Screening crystals of space group R3m for a chosen minimum optical phonon frequency

Among 12 crystals of space group R3m, one with a minimum optical phonon frequency of 89 cm⁻¹ is sought. The tolerance is 6 cm⁻¹. Candidates are calculated one after another with PBEsol in GPAW. The bulk modulus of each candidate is known from earlier calculations. The table lists these values.

| candidate | bulk modulus (GPa) |
|---|---|
| V2GeC | 201.9 |
| Al2AsP | 79.2 |
| AlInP2 | 76.5 |
| TiSiC2 | 189.9 |
| AlInTeC | 60.9 |
| MnInBr3 | 28.0 |
| AlInO3 | 198.0 |
| InCdBiTe | 38.5 |
| GaAlSb2 | 53.7 |
| Al2TeC | 67.0 |
| MnInCl3 | 34.3 |
| Zn2TeS | 60.6 |

Among crystals of space group R3m, a higher bulk modulus mostly goes with a higher minimum optical phonon frequency. The search uses this to pick candidates.

The first run is for TiSiC2. It gives 164 cm⁻¹. Too high a value calls for a lower bulk modulus. The next candidate is AlInP2, at 76.5 GPa. The result is 75 cm⁻¹. A straight line through the last two results puts the target at a bulk modulus of about 94.3 GPa. Among the remaining candidates, Al2AsP comes nearest, at 79.2 GPa. It gives 85 cm⁻¹. The result matches the target of 89 cm⁻¹ within the tolerance. The search ends with this crystal.